### On the pressure required for a given lattice parameter c of SnSeS (P3m1)

The question considered here is which pressure gives SnSeS (P3m1) a lattice parameter c of 5.7621 Å, to within 0.0090 Å. It is answered with LDA calculations carried out in CP2K 2026.2. The set of settings at which calculations were possible is limited to 0, 0.5, 1 and 1.5 GPa.

A first run is made at 0.5 GPa, giving 5.6887 Å. Given that the present result is too low, and given that pressure usually shortens the lattice parameters, the appropriate next setting is 0 GPa. It gives 5.7578 Å. This value meets the target of 5.7621 Å within the tolerance, so no further runs are required.